Among 9 crystals of three elements, I looked for one with a longitudinal speed of sound of 8.269 km/s, give or take 0.200 km/s. Each candidate was calculated separately with PET-OMat-S+D3(BJ) in UPET. Known mean atomic mass for all candidates:

| candidate | structure | mean atomic mass (u) |
|---|---|---|
| TaInC2 | P6_3mc | 79.9 |
| HgCdSe2 | R3m | 117.7 |
| AlInBi2 | P-4m2 | 139.9 |
| Na2MgSe2 | Ibam | 45.6 |
| B4AsP3 | R3m | 26.4 |
| CsKSe3 | Cm | 81.8 |
| Al3InN4 | P-43m | 31.5 |
| WMo2Si6 | C222 | 60.5 |
| CsZnAs | P-6m2 | 91.1 |

The earlier results for crystals of three elements point to a trend: a higher mean atomic mass mostly goes along with a lower longitudinal speed of sound. That's what guides the choice here.

1. The first calculation is for CsZnAs. It gives 3.394 km/s.
2. The value falls short, so the search moves to a lower mean atomic mass. B4AsP3, with 26.4 u, comes out at 9.671 km/s.
3. The linear estimate from the last two results is a mean atomic mass of about 40.9 u. Na2MgSe2 comes closest among those left, with 45.6 u, and gives 3.706 km/s.
4. Drawing a straight line through the previous two points, the target should be near a mean atomic mass of 30.9 u. The nearest remaining candidate is Al3InN4, at 31.5 u, which gives 8.338 km/s.

It's within the tolerance, so this is the one. Total: four runs.